We seek the biaxial strain in its plane at which GeAsSe (single layer) has a minimum direct gap of 2.52 eV, within 0.02 eV. The calculations use HSE06+D3(BJ) in VASP 6.6.1. A separate relaxation with PBEsol gave the crystal structures. The search is limited to the settings 0, +1, +2 and +3 %.

At 0 %, the first run yields 2.85 eV. An extreme setting was tried first. The value there is too high. Only one direction is left open. Setting +1 % is run next. It yields 2.75 eV. From the last two runs, a straight line gives about +3.3 %. We take +3 %, the nearest setting. It returns 2.51 eV. The target of 2.52 eV is met within the tolerance. The search stops here.